**Matching a required electron affinity within a set of sheets that contain germanium**

The task was to find which of 9 sheets that contain germanium has an electron affinity of 4.00 eV, within 0.05 eV. The electron affinity was calculated for one candidate at a time with HSE06@PBE in GPAW 26.7.0. The geometries used were taken from prior relaxations with r2SCAN+rVV10. Values of band gap for all candidates, taken from previous calculations, were as follows.

\begin{tabular}{lrr}
\hline
candidate & form & band gap (eV) \\
\hline
Ge2Sb2Se5 & single layer & 0.89 \\
Ge2TeSe & 2 layers & 1.19 \\
GeSnSb4Te8 & single layer & 0.84 \\
Ge2Sb2S5 & 2 layers & 0.81 \\
GeBiSbTe4 & 2 layers & 0.85 \\
GeSnS3 & 2 layers & 2.38 \\
GeSnBi4Te8 & single layer & 1.01 \\
GeSnSeS & single layer & 1.39 \\
GeO & single layer & 3.33 \\
\hline
\end{tabular}

The choice was guided by earlier results for sheets that contain germanium, among which a larger band gap mostly went with a smaller electron affinity.

Ge2Sb2S5 was calculated first. Its electron affinity came out at 4.73 eV. To bring the value down, a larger band gap was needed. GeSnS3, at 2.38 eV, was calculated and returned 3.53 eV. To bring the value up, a smaller band gap was needed. GeSnSeS, at 1.39 eV, was calculated and returned 3.61 eV. Too low. The next candidate, GeSnSb4Te8, had a smaller band gap (0.84 eV) and gave 3.98 eV. The requirement was met, and no further crystals were examined.